This search uses LAK in VASP to calculate the minimum direct gap of 11 crystals of four elements, one at a time, until one comes to 1.759 eV within 0.100 eV. The table below shows each candidate's formation energy, as found in earlier calculations.

```
candidate          formation energy (eV/atom)
LaYH6O6 (P-6)                         -2.1614
YAl2GaN4 (Cm)                         -1.1913
SrSn2PbO6 (P-6m2)                     -1.8235
MgHgTeSe (Pmm2)                       -0.5970
La2CdSiO6 (R-3)                       -3.0612
Sr2TiSnO6 (Fm-3m)                     -3.0328
KScTi2O6 (Pmm2)                       -3.2951
KYSn2O6 (Amm2)                        -2.4113
K2BaGeO4 (I-4)                        -2.1855
RbK2ScCl6 (Fm-3m)                     -2.3260
CdPbSeS (Pmm2)                        -0.6777
```

Previous results for crystals of four elements point to a simple pattern. Where the formation energy is higher, the minimum direct gap is mostly smaller, and the search follows that.

1. The first candidate is Sr2TiSnO6, with a minimum direct gap of 3.583 eV.
2. That is too high, so a crystal with a higher formation energy is next: SrSn2PbO6, whose formation energy is -1.8235 eV/atom. It gives 3.184 eV.
3. Above target. Next is CdPbSeS, chosen for its higher formation energy (-0.6777 eV/atom), and it gives 1.782 eV.

That is a match, which ends the search after three runs.